This search looks for the biaxial strain in the (001) plane that brings the volume per atom of AuSn2 (I4/mmm) to 22.9 Å³, to within 0.1 Å³, using PET-MAD-S 1.6 calculations in UPET. The workflow accepts -3.6, -2.4, -1.2 and 0 % as settings and no others.

The initial run is made at 0 % and gives 23.5 Å³.

-2.4 % is chosen next because the value is too high and stretching a crystal usually gives it more volume. The calculation returns 23.1 Å³.

From the last two runs, a linear estimate places the target at about -3.6 %. At -3.6 %, the nearest setting available, the result is 22.9 Å³.

The target of 22.9 Å³ is met within the tolerance after three runs.